## Locating the pressure at which Cs3Sb2Cl9 (P321) attains a target band gap

The question addressed is which pressure brings the band gap of Cs3Sb2Cl9 (P321) to 1.923 eV, within 0.030 eV. Answers are obtained from revPBE+D3(BJ) calculations carried out in CP2K. The calculations were performed on structures that had been relaxed with PBEsol beforehand. Calculations are available only at the following settings: 0, 2, 4, 6 and 8 GPa.

The search begins at 8 GPa, where the result is 1.666 eV. The first run used the extreme setting, and the value it gave is too low. Only settings on one side of the range remain, so 4 GPa is tried next. It gives 1.908 eV. With this result inside the tolerance, the search is complete after two runs.